Using Tersoff in LAMMPS, we calculate the lattice parameter b of Si13Ge (Cm) at several values of the pressure until it reaches 3.840 Å, within 0.001 Å. Here the available settings are 0, 0.5, 1 and 1.5 GPa, and results exist for no others.

We begin at 0 GPa and obtain 3.853 Å.

The result up to now is too high. It is known that pressure usually shortens the lattice parameters, so the setting should be changed in that sense, and we therefore try 1 GPa, obtaining 3.840 Å.

This meets the target of 3.840 Å: at 1 GPa the result is 3.840 Å, after two runs in all.